Search for the thickness of a film with (101) faces that yields a target mean nearest-neighbour distance in Zr2Si (I4/mcm)

This search addresses the thickness of a film with (101) faces at which Zr2Si (I4/mcm) attains a mean nearest-neighbour distance of 2.711 Å (tolerance 0.002 Å), using Quantum ESPRESSO at the PBEsol level. No settings other than 4.1, 6.2, 8.2 and 10.3 Å were available for the calculations.

The search is started at 4.1 Å, where 2.679 Å is obtained.
The value from the first run at an extreme setting was found to be too low, which left settings on one side only. 6.2 Å was taken next and gave 2.702 Å.
The change was in the correct direction yet insufficient. A run further along, at 8.2 Å, yields 2.707 Å.
Since the target has not yet been reached, the setting is moved further in the same direction to 10.3 Å, where 2.712 Å is obtained.
The tolerance is therefore satisfied, and the search was completed after four runs.